### Finding a chosen change in volume per atom among point defects in crystals that contain zinc

Here we look for a crystal among 9 point defects in crystals that contain zinc with a change in volume per atom of 0.8 %, within 0.1 %, calculating the change in volume per atom with rev-vdW-DF2 in VASP 6.6.1 candidate by candidate.

The distance to the site's neighbours of each candidate comes from earlier calculations and is collected in the following table.

| candidate | crystal structure | defect | mean distance to neighbours (Å) |
|---|---|---|---|
| ZnSnTeSe | P3m1 | Cu-doped, cell of 32 atoms | 2.5250 |
| ZnPb2O3 | P4mm | 12.5% In | 2.2302 |
| ZnIn2S4 | R3m | 6.25% Sb | 2.9293 |
| Cu2ZnSnS4 | I-4 | 25% I | 2.9083 |
| ZnPbS2 | R3m | Br-doped, cell of 28 atoms | 2.7350 |
| ZnSnS2 | R-3m | N-doped, cell of 32 atoms | 1.9220 |
| ZnCdH4O4 | P2/m | Al-doped, cell of 40 atoms | 1.9438 |
| Zn3In2S6 | P3m1 | Li-doped, cell of 33 atoms | 2.3797 |
| ZnPS3 | C2/m | Se-doped, cell of 30 atoms | 2.2098 |

Among point defects in crystals that contain zinc, a larger distance to the site's neighbours has mostly gone with a larger change in volume per atom in earlier results. That is a useful guide for picking the next candidate.

The first crystal calculated is Se-doped ZnPS3. Its change in volume per atom is 1.0 %. To bring the value down, a crystal with a smaller distance to the site's neighbours is needed. Al-doped ZnCdH4O4, with a distance to the site's neighbours of 1.9438 Å, gives 0.8 %. This crystal is within the tolerance, and the search is complete.